Using Quantum ESPRESSO with rev-vdW-DF2, runs at several settings were made to find the biaxial strain in the (001) plane at which the band gap of WMo3Te6Se2 (Pm) is 0.702 eV, within 0.005 eV. Only the settings -1, -0.5, 0, +0.5 and +1 % were available for the runs.

A first run was made at -1 % and gave 0.730 eV.

Run one used an end setting and came out too high. That leaves settings on one side only. Next is -0.5 %, which gives 0.701 eV.

That is within the tolerance, so this run concluded the search.

By interpolating between the runs, exactly 0.702 eV would correspond to a setting of about -0.517 %.